**Control of the volume per atom of SnSiO4 (P2_1/c) by pressure**

The aim was to find the pressure that brings the volume per atom of SnSiO4 (P2_1/c) to 9.620 Å³, within 0.030 Å³. The calculations used PBEsol in VASP. The calculations are limited to 0, 2, 4 and 8 GPa.

The starting point was 0 GPa, which gave 9.847 Å³.

So far the result is too high. It is known that pressure lowers the volume per atom. The search therefore moves to 2 GPa. There the value is 9.759 Å³.

A linear estimate from the last two runs places the target near 5.2 GPa. We used the nearest available setting, 4 GPa, and obtained 9.675 Å³.

Since the last step moved toward the target without reaching it, we went on to 8 GPa. This gave 9.518 Å³.

The search ends without a suitable setting. The neighbouring settings 4 GPa and 8 GPa bracket the target of 9.620 Å³. Both results lie outside the tolerance. The nearer result is 9.675 Å³, obtained at 4 GPa. Linear interpolation places the target at about 5.4 GPa.

The table that follows reports each run in the order of calculation.

\begin{tabular}{lr}
\hline
pressure (GPa) & volume per atom (Å³) \\
\hline
0 & 9.847 \\
2 & 9.759 \\
4 & 9.675 \\
8 & 9.518 \\
\hline
\end{tabular}